## Searching crystals that contain scandium for a target shear modulus

The goal is a shear modulus of 24 GPa, within 4 GPa, found among 13 crystals that contain scandium. The shear modulus of each candidate is calculated in turn with PET-OMat-S in UPET 0.3.1. We have the volume per atom for all candidates from earlier calculations. They are listed here.

| candidate | structure | volume per atom (Å³) |
|---|---|---|
| ScGa5N6 | P-4m2 | 12.23 |
| Sc3Al2InN6 | C2 | 10.78 |
| ScTiSi | P4/nmm | 18.17 |
| Y2ScInN4 | P2/m | 13.51 |
| Sc3AlN4 | R-3m | 10.76 |
| ScZnCu | Cmcm | 16.39 |
| ScZr2InN4 | Cmmm | 12.22 |
| ScAlN2 | P-4m2 | 12.58 |
| YScPb | I4/mmm | 27.54 |
| Sc7AlN8 | C2/m | 11.18 |
| YSc4Al2N7 | Cm | 11.39 |
| ScGeBiTe4 | Cmme | 32.06 |
| Sc2AlInN4 | Cm | 11.16 |

We can use a trend seen before in crystals that contain scandium: a larger volume per atom mostly comes with a lower shear modulus. It points to the next candidate.

Candidate one is Sc2AlInN4, which gives 119 GPa.

That is too high, so next is a crystal with a larger volume per atom. This is YScPb, at 27.54 Å³, and it gives 33 GPa.

The last result sits above the target. Next comes ScGeBiTe4, with its larger volume per atom of 32.06 Å³, and it gives 23 GPa.

This crystal meets the target, and we stop.